This search aims to find the biaxial strain in the (001) plane at which IrMoO5 (Amm2) attains a strain normal to the plane of -0.4 %, to within 0.1 %, using r2SCAN calculations in VASP 6.6.1. Because the runs could be performed only at -2.4, -1.2, +1.2 and +2.4 %, the search for the wanted value is restricted to these settings.

We begin at +2.4 %, which yields -0.9 %.

The value so far was too low. Because a crystal that is stretched in a plane usually gets thinner across it, the next run used -1.2 %, which gave 0.5 %.

The straight line through the two latest points crosses the target at about +1.1 %, and the nearest available setting, +1.2 %, yields -0.5 %.

This meets the target of -0.4 % within the tolerance, and the search stops.